# Finding the biaxial strain in the (0001) plane that gives TaNbAg2O6 (R3) a chosen mean nearest-neighbour distance

At which biaxial strain in the (0001) plane does the mean nearest-neighbour distance of TaNbAg2O6 (R3) come to 2.0016 Å? The tolerance is 0.0010 Å. To answer this, I ran PBEsol calculations in GPAW 26.7.0. Results can be computed for -3, -1.5, 0, +1.5 and +3 %, but not for any other setting.

The first calculation is at 0 %. The result is 2.0116 Å. So far the result is too high. Since stretching a crystal usually moves its atoms apart, the next setting should be -1.5 %. The run with -1.5 % gives 2.0055 Å. A linear estimate from the last two runs puts the target near -2.5 %. The closest setting I can use is -3 %. The result there is 2.0010 Å. This result is within the tolerance of the target. The search ends here.